Finding the pressure at which BiClO (P4/nmm) reaches a target lattice parameter c

Question: at which pressure does the lattice parameter c of BiClO (P4/nmm) reach 6.9231 Å, within 0.0200 Å? Calculations with PBE+D3(BJ) in GPAW 26.7.0 answer it. Runs are possible only at 0, 2, 4, 6 and 8 GPa.

A run at 0 GPa opens the search with 7.3505 Å.

The value so far is too high. Since pressure usually shortens the lattice parameters, the next run uses 4 GPa. It gives 7.0606 Å.

A straight line through the last two results puts the target at roughly 5.9 GPa. At 6 GPa, the nearest setting available, the value is 6.9788 Å.

The linear estimate from the last two runs is about 7.4 GPa. We run at 8 GPa, the closest available setting, and get 6.9131 Å.

That is within the tolerance. The search ends after four runs.

This table collects the runs described above and keeps their original order.

| pressure (GPa) | c (Å) |
|---|---|
| 0 | 7.3505 |
| 4 | 7.0606 |
| 6 | 6.9788 |
| 8 | 6.9131 |